## Selecting one of the crystals of three elements by its heat capacity at 300 K

Among 11 crystals of three elements, the aim is to find one whose heat capacity at 300 K is 15.73 J/(K·mol of atoms), within 0.40 J/(K·mol of atoms). Each candidate is calculated in turn with PBE using VASP 6.6.1.

Earlier calculations give the volume per atom of each candidate, as listed below.

| candidate | structure | volume per atom (Å³) |
|---|---|---|
| Ti2NbB6 | R-3m | 8.9 |
| Al4Sb3P | P-43m | 27.6 |
| Al2RhIr | P4/mmm | 13.6 |
| Al4SbP3 | P-43m | 23.0 |
| Al3BN4 | P-43m | 9.4 |
| LiScAl6 | Fm-3m | 16.9 |
| AlB2P3 | Imm2 | 14.4 |
| HgZnTe2 | P-4m2 | 33.0 |
| TiNbH4 | P4/mmm | 7.6 |
| Ti2TaB6 | R-3m | 8.8 |
| KNa3Cl4 | Pm-3m | 25.8 |

For crystals of three elements, earlier results suggest that the heat capacity at 300 K is mostly higher where the volume per atom is larger. The choice of candidates follows this trend. Starting with HgZnTe2, the heat capacity at 300 K comes out at 24.60 J/(K·mol of atoms). To bring the value down, a crystal with a smaller volume per atom is chosen: LiScAl6, at 16.9 Å³. It gives 23.17 J/(K·mol of atoms). Since the value is too high, the search turns to a smaller volume per atom, choosing Ti2TaB6 (8.8 Å³). It gives 15.55 J/(K·mol of atoms). That matches the target of 15.73 J/(K·mol of atoms), and the search stops with this crystal.